It is asked at which biaxial strain in the (110) plane the density of GeC (zinc blende) reaches 5.994 g/cm³, within 0.010 g/cm³. The question is answered by calculations with PBEsol in VASP 6.6.1. The settings open to calculation are restricted to -2.25, -1.5, -0.75 and 0 %.

The search is begun at -2.25 %, where 6.136 g/cm³ is obtained.

Because the current result is too high and stretching a crystal usually lowers its density, the search proceeds to -0.75 %. The value found there is 5.988 g/cm³. Since this falls within the tolerance, the search is complete, two runs having been made.